Our task concerns Sc2ZnSi (P4/mmm). We look for the pressure at which its lattice parameter c is 6.252 Å, within 0.005 Å. The calculations use PBEsol and run in GPAW. Only the following settings can be chosen for a run: 0, 1.5, 3, 4.5 and 6 GPa.

First we try 0 GPa. We obtain 6.284 Å. The current value is too high. Here the physics helps, since pressure usually shortens the lattice parameters. The next setting is therefore 3 GPa. It gives 6.228 Å. Draw a straight line through the last two runs. It reaches the target at about 1.7 GPa. The nearest available setting is 1.5 GPa, which gives 6.255 Å. This is within the tolerance. So the search stops here.